Finding the biaxial strain in the (100) plane that gives NiPtSiGe (Pmn2_1) a chosen density

The goal is a density of 9.928 g/cm³ for NiPtSiGe (Pmn2_1), with a tolerance of 0.007 g/cm³. We vary the biaxial strain in the (100) plane and calculate each case with MACE-MPA-0 in MACE. Runs can only be made at 0, +0.75, +1.5 and +2.25 %.

At 0 %, the starting point, the value comes out as 10.063 g/cm³. Here the result is too high. Since stretching a crystal usually lowers its density, we can tell where to look rather than guess. The next run uses +0.75 %, and it yields 10.019 g/cm³.

A linear estimate from the last two runs puts the target at about +2.30 %. The closest setting we can use is +2.25 %, and it gives 9.928 g/cm³. We are now within the tolerance, and the search is complete.

For reference, all of these runs are collected in the table that follows. They appear in the order in which they were carried out.

```
strain (%)  density (g/cm³)
0                    10.063
0.75                 10.019
2.25                  9.928
```